### On the biaxial strain in the (0001) plane needed for a given maximum zone-centre phonon frequency without LO shift in NbN (WC type)

For NbN (WC type), the aim is a maximum zone-centre phonon frequency without LO shift of 525.90 cm⁻¹, within 0.90 cm⁻¹, and the biaxial strain in the (0001) plane needed for it is sought through calculations with PBE in the unnamed code. Runs could be performed at -0.5, 0, +0.5 and +1 % and at no other settings.

A first calculation at 0 % gives 519.82 cm⁻¹. With the result too low and no direction yet known, a second run is made at +0.5 %, giving 514.08 cm⁻¹. Drawing a straight line through the last two results puts the target near −0.53 %, so the next run is at −0.5 %, the closest setting available. It gives 525.36 cm⁻¹. The result falls within the tolerance, which concluded the search.